# Searching crystals of space group P-6m2 that contain phosphorus for a target lattice parameter a

This protocol describes a search through 10 crystals of space group P-6m2 that contain phosphorus for a lattice parameter a of 4.3277 Å, within 0.0400 Å. The candidates are calculated one by one with VASP at the rVV10 level.

We already know the mean atomic mass of all candidates, as listed here.

```
candidate  mean atomic mass (u)
In2PN                        69
InAgPCl                      72
K2ZnCdP2                     53
YPbPI2                      116
AlBP2                        25
RuPBr                        71
Ga2PN                        46
GaBP2                        36
InBP2                        47
Al2B2P3N                     23
```

Previous results for crystals of space group P-6m2 that contain phosphorus suggest a rule we can use here: a higher mean atomic mass mostly comes with a larger lattice parameter a. We pick candidates accordingly. The first candidate is InAgPCl. Its lattice parameter a comes out as 4.6713 Å. We are above the target and go to a lower mean atomic mass: the calculation for K2ZnCdP2, with a mean atomic mass of 53 u, yields 4.3063 Å. This crystal is therefore the one we were looking for, and the search ends after two runs.